## Finding the strain along [111] under uniaxial stress that gives MgO (rock salt) the minimum direct gap we want

For MgO (rock salt), we look for the strain along [111] under uniaxial stress that brings the minimum direct gap to 5.65 eV, within 0.01 eV. Each run uses r2SCAN in VASP. The settings we can actually compute are 0, +0.75, +1.5 and +2.25 %, and that is the full list.

We start at 0 % and get 5.73 eV.

Starting at an end of the range, we get a value that is too high. That leaves one direction to search in. +0.75 % comes next and gives 5.65 eV.

At +0.75 % we get 5.65 eV, which meets the target of 5.65 eV, after two runs in all.